# Matching a target minimum direct gap within sheets that contain selenium

Task: among 10 sheets that contain selenium, find one with a minimum direct gap of 1.4 eV, within 0.1 eV. I compute one candidate at a time, using LDA in SIESTA. I start from the mean nearest-neighbour distances calculated earlier for each candidate.

| candidate | form | mean nearest-neighbour distance (Å) |
|---|---|---|
| Zr2HfSe6 | 2 layers | 2.6511 |
| Ga2TeSe | turned 180°, Te over Ga | 2.4901 |
| Bi2TeSe2 | parallel, Se over Te | 2.9405 |
| Sb4Te5Se | single layer | 2.9914 |
| Sb3AsTe3Se3 | single layer | 2.8142 |
| MoSeS | parallel, S over Se | 2.4344 |
| WMoSe2S2 | 3 layers | 2.4321 |
| InSb3Te3Se3 | single layer | 2.8372 |
| WMoSe4 | 4 layers | 2.5292 |
| Bi2Se3 | 2 layers | 2.9006 |

For sheets that contain selenium, I know from earlier results that the minimum direct gap is mostly smaller when the mean nearest-neighbour distance is larger. I pick candidates accordingly.

1. Starting with Zr2HfSe6: 1.1 eV.
2. Too low a result was obtained, and the next candidate, WMoSe2S2, was picked for its smaller mean nearest-neighbour distance of 2.4321 Å. Its result is 1.4 eV.

That is the crystal sought. I needed two runs to find it.